Finding the biaxial strain in the (001) plane that sets the mean nearest-neighbour distance of Ti5Nb (Pmm2)

Question: at which biaxial strain in the (001) plane does the mean nearest-neighbour distance of Ti5Nb (Pmm2) reach 2.6628 Å, within 0.0020 Å? We answer this with PET-OMAD-S calculations in UPET. Runs are only possible at -3, -2, -1 and 0 %.

Run 1 is at -3 % and gives 2.6306 Å. The last result is too low. The relevant physics is that stretching a crystal usually moves its atoms apart. -1 % lies on the side this suggests. Its result is 2.6635 Å. The target is met at -1 %, which gives 2.6635 Å. The search took two runs.